Search over the biaxial strain in the (0001) plane for a target band gap of K3Nb3B2O12 (P31m)

The aim is a band gap of 4.74 eV for K3Nb3B2O12 (P31m), within 0.02 eV. The biaxial strain in the (0001) plane required is searched for with PBE0@PBE in GPAW 26.7.0. Structures relaxed previously with PBEsol were used for these calculations. Calculations are available for 0, +0.8, +1.6 and +2.4 % only.

The first calculation, at 0 %, results in 5.00 eV.

A value that is too high was obtained in the first run, which used the extreme setting. Only one side is therefore left, and +1.6 % is run next, giving 4.74 eV.

The target is thus met within the tolerance after two runs.